# The strain along [11-20] under uniaxial stress required for a target minimum direct gap of Zr2HfSe3S3 (P3m1)

Calculations with HSE06 in VASP are used to find the strain along [11-20] under uniaxial stress that brings the minimum direct gap of Zr2HfSe3S3 (P3m1) to 1.542 eV, within 0.030 eV. The geometries used here had been relaxed with r2SCAN+D3(BJ). Calculations are available only at the following settings: -4.5, -3, -1.5 and 0 %.

The search begins at -3 %, with a result of 1.721 eV. A second run is needed to find the direction, since the value is too high. At -4.5 % it gives 1.533 eV. The target of 1.542 eV is thus met within the tolerance, and the search stops here.